For Al4Cu11Ag (P-4m2), the pressure is sought at which a density of 7.39 g/cm³ is obtained, with a tolerance of 0.02 g/cm³. All runs were carried out with MACE-MPA-0 in MACE. Runs can be carried out at 0, 3, 6 and 9 GPa and at no other settings.

A first run at 9 GPa gives 7.86 g/cm³. Because pressure raises the density, and the current value is too high, the search was moved to 3 GPa. There, 7.55 g/cm³ was obtained. A linear estimate from the last two runs places the target at about -0.1 GPa. The calculation is therefore performed at 0 GPa, the closest available setting, and yields 7.38 g/cm³. This is within the tolerance of the target, 7.39 g/cm³, and the search was ended after three runs.